# Target formation energy among crystals that contain cadmium

The aim is to find which of 12 crystals that contain cadmium has a formation energy of -0.9094 eV/atom, within 0.0500 eV/atom. The formation energy is calculated with SevenNet-l3i5 in SevenNet, one candidate at a time. Each candidate's mean atomic mass is already available, as listed below.

| candidate | mean atomic mass (u) |
|---|---|
| In2CdGeO6 (P-6m2) | 51.1 |
| MgZnCd2S2O2 (Amm2) | 51.3 |
| ZnCdGeSnO6 (R3) | 46.5 |
| Cd4TeSeS2 (P3m1) | 90.0 |
| MgCdSn2O6 (R3) | 47.0 |
| Cd2PbO4 (I4/mmm) | 70.9 |
| Zn2Cd2TeSe3 (Pmm2) | 90.0 |
| MgCd2S3 (P3m1) | 57.6 |
| Cd3PbTe2Se2 (Pm) | 119.7 |
| CdGeAs2 (Amm2) | 83.7 |
| Cd4PbS5 (C2/m) | 81.7 |
| CdPtPb (P-42m) | 171.6 |

For crystals that contain cadmium, earlier results show mean atomic masses and formation energies rising together in most cases, and the choice of candidates follows this. We start with MgZnCd2S2O2, which gives -1.1531 eV/atom. This is too low, so a crystal with a higher mean atomic mass is next: Cd2PbO4, at 70.9 u. It gives -0.6259 eV/atom. The last two results, joined by a straight line, point to a mean atomic mass of about 60.4 u. The nearest candidate left is MgCd2S3 (57.6 u), which gives -0.8948 eV/atom. This is within tolerance of the target, -0.9094 eV/atom, so this crystal is the one sought. The search took three runs.